Calculations with r2SCAN+D3(BJ)-ATM in the unnamed code are used to determine the share of Zn replaced by Be at which ZnTe (zinc blende) has a lattice parameter a of 6.09 Å, within 0.02 Å. Runs can be carried out at 0, 25, 50, 75 and 100 %, and at no other settings.

Starting at 100 %, the calculation returns 5.63 Å. Because the opening run at the extreme end of the range already produced a value below the target, the search could move in one direction only. At 75 % the result was 5.75 Å. According to a linear estimate from the last two runs, the target lies at about 4 %. A run at the nearest available setting, 0 %, gives 6.09 Å. This lies within the tolerance, and the search ends.

The following table collects every run described in this article, arranged in the sequence in which it was performed.

| share replaced (%) | a (Å) |
|---|---|
| 100 | 5.63 |
| 75 | 5.75 |
| 0 | 6.09 |